We look for the share of Zn replaced by Be that brings the density of ZnSe (zinc blende) to 5.187 g/cm³, allowing a tolerance of 0.050 g/cm³. The calculations use PBEsol in Quantum ESPRESSO. Calculations are available only at 0, 25, 50, 75 and 100 %, so the answer has to be one of these settings.

The search opens with a run at 75 %, which gives 4.657 g/cm³. We are below the target, but one result is not enough to fix the direction. A run at 50 % gives 4.951 g/cm³. The linear estimate from the last two runs is about 30 %. The nearest setting we can use is 25 %, giving 5.188 g/cm³. That is close enough to 5.187 g/cm³, and the search stops after three runs.